At what biaxial strain in the (001) plane does the minimum direct gap of Si11Ge5 (Pm) come to 0.48 eV, give or take 0.01 eV? This search answers the question with PBE calculations run in CP2K 2026.2. Runs are available at -1, -0.5, 0, +0.5 and +1 % and at no other settings.

The first run, at +0.5 %, gives 0.60 eV. The result is too high, but a single run says nothing about which way to go. A second run at 0 % gives 0.59 eV. The last step went the right way but not far enough, so the next run is at -1 %, further on. It gives 0.48 eV. With this result inside the tolerance, we stop after three runs.